### A search among crystals that contain thallium for a given bulk modulus

The bulk modulus of 13 crystals that contain thallium is not yet known. One with 51 GPa, within 2 GPa, is wanted. They are calculated one at a time with PET-MAD-S 1.6 in UPET. The table below gives the formation energy of each candidate, taken from earlier calculations.

```
candidate           formation energy (eV/atom)
In3TlAs3P (Amm2)                        -0.258
TiZnTl2S4 (C2/m)                        -0.951
TlBiTeSe (R3m)                          -0.451
CsTlF2 (P4/mmm)                         -2.340
MgZrTlIr (F-43m)                        -0.231
Lu2ScTl9 (P-3m1)                        -0.183
TiTl2As2S6 (P-3)                        -0.692
Tl2BC2 (I4/mmm)                          1.118
Tl3Br2Cl (P-6m2)                        -1.105
Y2TlCuS4 (Cmcm)                         -1.731
Tl2CuAgTe4 (I-4)                        -0.189
KTlCl2 (P-3m1)                          -1.707
TiTl2CdTe4 (I-42m)                      -0.584
```

Earlier results on crystals that contain thallium give a trend. Where the formation energy is higher, the bulk modulus is mostly higher. The choice of candidate follows it.

The first calculation, for TiTl2As2S6, gives 31 GPa. The result lies below the target. Next is Lu2ScTl9, with a higher formation energy of -0.183 eV/atom. It gives 51 GPa. Its value meets the target of 51 GPa. This is the crystal that was looked for.